# Locating the share of Al replaced by Ge that yields a desired lattice parameter a for AlNi (CsCl type)

For AlNi (CsCl type), we vary the share of Al replaced by Ge until the lattice parameter a matches 2.8999 Å to within 0.0030 Å, calculated with HSE06 in the unnamed plane-wave code. Only the settings 0, 25, 75 and 100 % are admissible for the calculations.

A first calculation at 25 % returns 2.8679 Å. This is too low, and one run does not show which direction raises it. A second run at 0 % gives 2.8658 Å. The last step went the wrong way, so 75 %, on the other side, is next. It gives 2.8982 Å. This value falls inside the tolerance, which concludes the search.